**A worked search: matching a target density of states near the Fermi level among films with (010) faces**

The task is to pick, from 13 films with (010) faces, the one whose density of states near the Fermi level is 0.80 states/eV per atom within 0.03 states/eV per atom. We work through the candidates one by one, using PBE in VASP 6.6.1. The following table collects the mean nearest-neighbour distance of each candidate from earlier calculations.

| candidate | crystal structure | film | mean nearest-neighbour distance (Å) |
|---|---|---|---|
| TiVSi4(010) | Amm2 | 3.5 Å | 2.4494 |
| WMoC(010) | P2_12_12 | 10.5 Å | 2.0955 |
| W3Si5Ge(010) | Fmm2 | 13.8 Å | 2.5564 |
| HfTiVN3(010) | Imm2 | 4.4 Å | 2.0982 |
| IrMoO5(010) | Amm2 | 3.9 Å | 1.8685 |
| Ni2SiGe(010) | Pmn2_1 | 10.7 Å | 2.3317 |
| AlMo3(010) | Immm | 6.6 Å | 2.6467 |
| NiSb2(010) | Pnnm | 6.4 Å | 2.5174 |
| FeSb2(010) | – | 10 Å, Sb at the surface | 2.5630 |
| La2CdSi(010) | Amm2 | 9.1 Å | 2.9077 |
| CaLa5(010) | C2/m | 5.6 Å | 3.5808 |
| Ti5Al2Si8(010) | – | 10 Å, Al at the surface | 2.5264 |
| TiMoGe2(010) | P-6m2 | 6.1 Å | 2.5431 |

When we look at earlier results for films with (010) faces, a larger mean nearest-neighbour distance tends to go with a higher density of states near the Fermi level. That gives us a sensible way to choose.

1. The first candidate is W3Si5Ge(010), and its density of states near the Fermi level comes out as 0.49 states/eV per atom.
2. We are below the target, so we go to La2CdSi(010), whose mean nearest-neighbour distance of 2.9077 Å is larger. This gives 1.19 states/eV per atom.
3. If the mean nearest-neighbour distance and the result were linked by a straight line, the target would sit at about 2.7120 Å. We choose AlMo3(010), whose mean nearest-neighbour distance of 2.6467 Å is closest, and get 0.91 states/eV per atom.
4. The result is above the target. Following the rule of thumb, we move to a smaller mean nearest-neighbour distance and choose FeSb2(010) (2.5630 Å), which gives 0.79 states/eV per atom.

This is within the tolerance of the target, so this crystal is the one we were looking for.